# Finding a target band gap among crystals of space group P3m1

Calculations with revPBE in FLEUR are used to identify which of 12 crystals of space group P3m1 has a band gap of 0.754 eV, to within 0.080 eV. They are done one candidate at a time. The geometries entering these calculations come from an earlier relaxation with PBEsol. For all candidates, the mean atomic mass is known in advance:

| candidate | mean atomic mass (u) |
|---|---|
| MnCrTeS | 67 |
| SrAlSiH | 36 |
| ScAlB2N4 | 19 |
| ZnSiN2 | 30 |
| ZnSnN2 | 53 |
| LiAg2BrCl2 | 62 |
| Ti4MoAs4C | 60 |
| Ga2InAsP2 | 65 |
| ZnGeN2 | 42 |
| Y3Sc2InN6 | 46 |
| Ga2In2SbAsP2 | 78 |
| AlInB2N4 | 27 |

The choice is guided by earlier results for crystals of space group P3m1, which show that those with a higher mean atomic mass mostly have a smaller band gap.

The search opens with AlInB2N4. Its band gap is 0.957 eV.

The result exceeds the target. The next candidate therefore has a higher mean atomic mass: SrAlSiH (36 u), which gives 0.553 eV.

The last two results indicate, by a linear estimate, a mean atomic mass of roughly 32 u. Among those left, ZnSiN2 with 30 u is nearest, and its result is 0.797 eV.

With this value the target of 0.754 eV is met within the tolerance, and this crystal is taken as the one sought.